Which share of Sn replaced by As gives SiGeSn2 (Pmm2) a lattice parameter c of 6.0297 Å, within 0.0200 Å? Calculations with PET-MAD-S 1.6 in UPET settle this. We pick the answer from 0, 6.25, 12.5 and 25 %, because those are the only settings we can run.

At 12.5 %, the first calculation yields 6.0791 Å.

This is too high, and one run does not show which way to go, so we try 25 % next. It gives 5.9836 Å. We find no setting that hits 6.0297 Å. The results for 12.5 % and 25 % sit on either side of it, both outside the tolerance. Of the two, 25 % is closer, with 5.9836 Å. A straight line through both results crosses 6.0297 Å near 19.0 %.